## Which of the crystals of space group Cm that contain selenium has the wanted minimum direct gap?

This search goes through 8 crystals of space group Cm that contain selenium, calculating one minimum direct gap at a time with r2SCAN+D3(BJ) in VASP, until one comes within 0.03 eV of 0.69 eV.

For each candidate we already have the mean nearest-neighbour distance from previous calculations:

| candidate | mean nearest-neighbour distance (Å) |
|---|---|
| Bi2Te2Se | 2.8880 |
| ZrHf2TiSe6S2 | 2.5817 |
| Ga2SeS | 2.3830 |
| WMo2Se3S3 | 2.4367 |
| Al6Te2Se3S | 2.4486 |
| Ga6Te2Se3S | 2.4496 |
| In2TeSe | 2.7096 |
| In6Te2Se3S | 2.6518 |

The choice of candidate is guided by earlier results for crystals of space group Cm that contain selenium, in which a larger mean nearest-neighbour distance mostly came with a smaller minimum direct gap. We begin with In6Te2Se3S. Its minimum direct gap comes out as 0.84 eV. That is too high. Moving to a larger mean nearest-neighbour distance, we take In2TeSe, whose mean nearest-neighbour distance is 2.7096 Å. Its result is 0.69 eV. With a result this close to 0.69 eV, this crystal is the answer, found after two runs.